Which of 13 crystals of space group Amm2 reaches a density of 9.300 g/cm³, within 0.300 g/cm³? To answer this, I computed the density of one candidate at a time with SevenNet-0 in SevenNet 0.13.0.

The following table lists the mean atomic mass, already known for every candidate.

\begin{tabular}{lr}
\hline
candidate & mean atomic mass (u) \\
\hline
La2B3C & 53.71 \\
SrCaRu2O6 & 42.58 \\
Al4SiSnO10 & 25.92 \\
NbW4MoSi8Ge4 & 79.97 \\
TaVN2 & 64.98 \\
Ta2NbN3 & 82.80 \\
Sc3BiSe2O4 & 56.58 \\
Ce2Ni5Cu5 & 74.29 \\
Li8SiGeO8 & 15.79 \\
Zn3CdS4 & 54.60 \\
Sr2YTaO6 & 54.11 \\
Hf3SnO8 & 65.18 \\
HfTaNbN3 & 82.39 \\
\hline
\end{tabular}

I chose candidates using a trend seen in earlier results for crystals of space group Amm2: those with a higher mean atomic mass mostly also have a higher density.

The search opened with Sr2YTaO6, which yielded 5.752 g/cm³. With the result too low, I selected Ce2Ni5Cu5, which has a higher mean atomic mass of 74.29 u. It yielded 8.604 g/cm³. A linear estimate from the last two results places the target near a mean atomic mass of 79.21 u. The nearest remaining candidate is NbW4MoSi8Ge4, with 79.97 u, which gave 9.142 g/cm³. With this result inside the tolerance, I identified this crystal as the one sought.